# Finding the thickness of a film with (100) faces that gives ZrSiS (P4/nmm) a target mean nearest-neighbour distance

This page tracks a search for the thickness of a film with (100) faces that brings the mean nearest-neighbour distance of ZrSiS (P4/nmm) to 2.564 Å within 0.001 Å, with each run done in VASP at the r2SCAN level. Because runs can only be done at 5.3, 8.9, 12.4 and 16 Å, the question has to be settled at one of these settings.

A first run at 12.4 Å comes out at 2.571 Å.
Because the result is too high and the trend is not yet known, a second calculation follows at 5.3 Å, with 2.551 Å.
Since the results at 5.3 Å and 12.4 Å bracket the target, we try 8.9 Å, which lies between them, and get 2.564 Å.
With that, the result sits within the tolerance of the target, and the search closes after three runs.